The question addressed here is which of 10 crystals of space group R3m reaches a maximum zone-centre phonon frequency without LO shift of 204 cm⁻¹, with a tolerance of 20 cm⁻¹. It is answered by calculating the maximum zone-centre phonon frequency without LO shift with PET-OMAD-S+D3(BJ) in UPET, candidate by candidate. The mean nearest-neighbour distance of each candidate is known from earlier calculations and is listed below.

| candidate | mean nearest-neighbour distance (Å) |
|---|---|
| YInB2N4 | 1.9066 |
| BiSbSe3 | 2.8324 |
| Al4In3As4P3 | 2.4572 |
| In2AsP | 2.5441 |
| Al4Ga3As6N | 2.3167 |
| Al2AsP | 2.3713 |
| YAl2InN4 | 2.1642 |
| InSb3S6 | 2.6420 |
| Ga2AsP | 2.3545 |
| GaAlN2 | 1.8954 |

Previous results for crystals of space group R3m suggest that the maximum zone-centre phonon frequency without LO shift is mostly lower when the mean nearest-neighbour distance is larger, and the candidates are chosen accordingly. The first candidate is In2AsP, whose maximum zone-centre phonon frequency without LO shift comes out as 316 cm⁻¹. With the value too high, InSb3S6 is chosen next for its larger mean nearest-neighbour distance of 2.6420 Å. The calculation returns 304 cm⁻¹. Too high, so BiSbSe3 is tried next, with a larger mean nearest-neighbour distance of 2.8324 Å. Its result is 200 cm⁻¹. With this result inside the tolerance, the crystal sought has been found after three runs.